### Target mean nearest-neighbour distance of CaTe (rock salt) and the corresponding share of Te replaced by Se

This memo sets out a search for the share of Te replaced by Se giving CaTe (rock salt) a mean nearest-neighbour distance of 3.0524 Å within 0.0100 Å, using PBEsol calculations in VASP 6.6.1. For this study, calculations are possible at 0, 25, 50, 75 and 100 % and at no other setting.

The initial run was made at 25 % and gave 3.1034 Å.

The value is above the target. With only one point the direction is unknown, so we tried 0 %, which gives 3.1499 Å.

A straight line through the last two runs suggests 52 %. The nearest setting that can be used is 50 %, giving 3.0522 Å.

That is close enough to the target, and the search stops at this point.